At which pressure does the lattice parameter a of Al (fcc) reach 3.95 Å, within 0.01 Å? This section answers the question with SevenNet-l3i5 calculations in SevenNet. Calculations are available at 0, 3, 6 and 9 GPa and at no other settings.

At 0 GPa, the first run gives a value of 4.04 Å. At this point the value is too high. It is known that pressure usually shortens the lattice parameters, so the search moves to 6 GPa. The result there is 3.95 Å. Since this is close enough to 3.95 Å, the search is complete.